### Finding the thickness of a film with (11-20) faces that gives MgZnSe2 (R3m) a chosen electron affinity

In this part I wanted to find out at which thickness of a film with (11-20) faces the electron affinity of MgZnSe2 (R3m) reaches 3.858 eV, within 0.010 eV. To answer this I ran calculations with PBEsol in Quantum ESPRESSO. I could only run the calculations at 6.1, 8.2, 10.2 and 12.2 Å.

I started at 8.2 Å and got 3.718 eV. The value was below the target, but with only one run I did not know in which direction to change the setting. I therefore tried 12.2 Å next and got 3.852 eV. Because this result is within the tolerance of the target, I did not need any further runs.